**Search for a target work function among films with (11-20) faces that contain arsenic**

Calculations with PBE in GPAW were used to find which of 8 films with (11-20) faces that contain arsenic has a work function of 5.271 eV, within 0.020 eV. We calculated one candidate at a time. The mean nearest-neighbour distance of each candidate is known from earlier calculations and is listed below.

```
candidate        crystal structure   film  mean nearest-neighbour distance (Å)
Ti2GaAs3(11-20)              P-6m2  3.6 Å                                 2.55
Ni2AsI(11-20)                P-6m2  5.6 Å                                 2.38
AlBSbAs(11-20)                 R3m  5.8 Å                                 2.21
AlBAs2(11-20)                  R3m  5.6 Å                                 2.16
ZnSiAsP(11-20)                 R3m  9.7 Å                                 2.33
BeSnAs2(11-20)                 R3m  6.0 Å                                 2.36
BeGeAs2(11-20)                 R3m  5.8 Å                                 2.30
Ba2ScAsC(11-20)              P-6m2  8.3 Å                                 2.75
```

The search is guided by a trend seen in earlier results for films with (11-20) faces that contain arsenic. In these, a larger mean nearest-neighbour distance is mostly accompanied by a smaller work function.

1. For the first candidate, BeSnAs2(11-20), the work function came out as 5.211 eV.
2. To raise the result, the next candidate needed a smaller mean nearest-neighbour distance. BeGeAs2(11-20), with 2.30 Å, gave 5.280 eV.

It is therefore the crystal that was looked for. The search required two runs.